The aim was to find the biaxial strain in the (001) plane at which the band gap of SiGe2SnO8 (Pmmm) reached 0.98 eV, within 0.04 eV. Calculations with PBE in VASP were used. Runs were possible only at -1.5, -0.75, 0, +0.75 and +1.5 %.

At 0 %, the first run gave 1.36 eV. Since the result was too high and the direction was not yet known, a run at -0.75 % was added. It returned 1.54 eV. A straight line through the two latest runs gave about +1.58 % for the target, so the next run was at +1.5 %, the closest available. It gave 0.99 eV. Target met at +1.5 %, with 0.99 eV, after three runs.

All runs described above are listed below in the order in which they were made.

```
strain (%)  band gap (eV)
0                    1.36
-0.75                1.54
1.5                  0.99
```